At which pressure does the mean nearest-neighbour distance of BaAl2SnO6 (R32) reach 2.0104 Å? A deviation of 0.0006 Å is allowed. The runs use MACE-MPA-0 in MACE 0.3.16. The settings at which a calculation may be performed are restricted to 0, 2.5, 5 and 7.5 GPa.

At 2.5 GPa, the first run yields 2.0133 Å. So far the result was too high. It is known that pressure usually brings the atoms closer together. That pointed to 7.5 GPa as the next setting. The run gave 2.0029 Å. A straight line through the last two runs reaches the target at about 3.9 GPa. The nearest available setting is 5 GPa. It gives 2.0105 Å. This result is within the tolerance. In total the search used three runs.

Below is a summary of all runs. They follow the order in which they were carried out.

| pressure (GPa) | mean nearest-neighbour distance (Å) |
|---|---|
| 2.5 | 2.0133 |
| 7.5 | 2.0029 |
| 5 | 2.0105 |